The aim is to find the biaxial strain in the (110) plane at which the density of ZnO2 (Pa-3) equals 5.604 g/cm³ to within 0.006 g/cm³. I use r2SCAN calculations carried out with the unnamed code. For this question I was limited to -0.5, 0, +0.5 and +1 %.

I start at 0 % and obtain 5.591 g/cm³.

At this point my result was too low. It is known that stretching a crystal usually lowers its density, so the next setting I chose was -0.5 %, and it yielded 5.622 g/cm³. I end this search without a suitable setting. The target of 5.604 g/cm³ falls between the results of the neighbouring settings -0.5 % and 0 %, and both lie outside the tolerance. The better of them is 0 %, giving 5.591 g/cm³. A straight-line estimate between them puts the target near -0.21 %.